Calculations with MS0 in VASP are used to determine the pressure at which the volume per atom of GaAgTe2 (I-42d) equals 29.847 Å³, within 0.060 Å³. Calculations can be carried out at the following settings only: 0, 0.5, 1 and 2 GPa.

First, the calculation is carried out at 2 GPa. The result is 28.923 Å³. The next setting is fixed by the observation that pressure lowers the volume per atom. As the present value is too low, the run is made at 1 GPa. It gives 29.429 Å³. A straight-line estimate from the last two runs gives approximately 0.17 GPa. The nearest possible setting, 0 GPa, is taken, and a value of 30.026 Å³ results. Drawing a straight line through the two most recent results places the target at about 0.30 GPa. The calculation is carried out at 0.5 GPa, the setting closest to this, giving 29.713 Å³. The target 29.847 Å³ lies between the results for the neighbouring settings 0 GPa and 0.5 GPa, but neither result falls within the tolerance. The closest is obtained with 0.5 GPa, namely 29.713 Å³. A straight line between the two results reaches the target at about 0.29 GPa.